### Finding the strain along [11-20] under uniaxial stress that gives WMoSe4 (P-3m1) the wanted minimum direct gap

Our question is this: which strain along [11-20] under uniaxial stress brings the minimum direct gap of WMoSe4 (P-3m1) to 1.245 eV, to within 0.008 eV? To find out, we run calculations with PBE+D3(BJ) in VASP 6.6.1. Only the settings -1.2, 0, +1.2 and +2.4 % can be used for the runs, so we have to pick from this list.

Our first run is at 0 %. It gives 1.316 eV. We are above the target, and one run is not enough to know the direction. So the next run is at +1.2 %, and it gives 1.268 eV. Good direction, but not enough. We try +2.4 %, further on, which gives 1.229 eV. Between +1.2 % and +2.4 % there are no other settings to try, and the target of 1.245 eV falls between their results. Neither result is within the tolerance, though. The best we have is +2.4 %, at 1.229 eV. A straight-line estimate puts the target at about +1.9 %.